This section searches for the strain along [11-20] under uniaxial stress at which ZrW2MoN4 (P3m1) has a density of 12.184 g/cm³, within 0.010 g/cm³. The runs use PBEsol in SIESTA 5.4.2. Results are available for 0, +1, +2 and +3 %, and nowhere in between.

First, at +3 %: 12.029 g/cm³.

It is known that stretching a crystal usually lowers its density. With the current value too low, the next setting is +2 %, and it gives 12.087 g/cm³.

A straight line through the last two runs reaches the target at about +0.3 %. The nearest available setting is 0 %, which gives 12.207 g/cm³.

Results at 0 % and +2 % lie on either side of the target, so +1 %, lying between them, is next. It gives 12.146 g/cm³.

No setting meets the tolerance. The target of 12.184 g/cm³ lies between the results for 0 % and +1 %, which are neighbouring settings, but neither is close enough. The closer one is 0 %, with 12.207 g/cm³. A straight line between the two results reaches the target at about +0.4 %.